### Search over pressure for a prescribed minimum optical phonon frequency in ZrH2 (I4/mmm)

Target: a minimum optical phonon frequency of 1063 cm⁻¹ (tolerance 6 cm⁻¹) for ZrH2 (I4/mmm), adjusted through the pressure. Method: PET-OMAD-S, UPET. Calculations are available only at 0, 5, 10 and 15 GPa.

The first run, at 15 GPa, gives 1180 cm⁻¹. A value that is too high at the very end of the range leaves only the settings on one side to be tried, and the search accordingly moved to 10 GPa, where the result was 1141 cm⁻¹. From a straight line through the previous two runs, the target is expected at about 0.0 GPa. The next run was therefore made at 0 GPa and gives 1066 cm⁻¹. This meets the target within the tolerance, so the search terminates.